The target is an ionisation energy of 6.7 eV, within 0.1 eV, among 11 films that contain bismuth. Each candidate's ionisation energy is calculated in turn with PBEsol in VASP.

The band gap for each candidate, from earlier calculations:

| candidate | crystal structure | film | band gap (eV) |
|---|---|---|---|
| Mg5Si5Bi2As8(11-20) | – | 10 Å, Bi at the surface | 0.2 |
| TiCoBi(110) | half-Heusler | 10.5 Å | 0.2 |
| CdBiBrO2(010) | P2_1/m | 4.2 Å | 3.0 |
| K2BiSbTe4(010) | C2/m | 11.2 Å | 0.9 |
| BiSbSe3(010) | Cc | 14.9 Å | 0.7 |
| CaMg2Bi2(0001) | P-3m1 | 7.6 Å | 0.7 |
| GaIn2BiSb2(010) | Imm2 | 9.2 Å | 0.2 |
| Ba2Ag2BiP(11-20) | P-6m2 | 4.7 Å | 0.6 |
| CdBiS2Br(010) | C2/m | 4.0 Å | 2.3 |
| NaBiSe2(11-20) | R3m | 9.8 Å | 1.3 |
| Bi2Sb2Te5Se(010) | Cm | 4.3 Å | 1.2 |

Among films that contain bismuth, a larger band gap has mostly gone with a higher ionisation energy in earlier results. That guided the choice here.

The search begins with CdBiS2Br(010), whose ionisation energy is 6.3 eV.

That is too low, so the next candidate has a larger band gap: CdBiBrO2(010), at 3.0 eV. It gives 6.7 eV.

This crystal is the one being sought, so the search ends after two runs.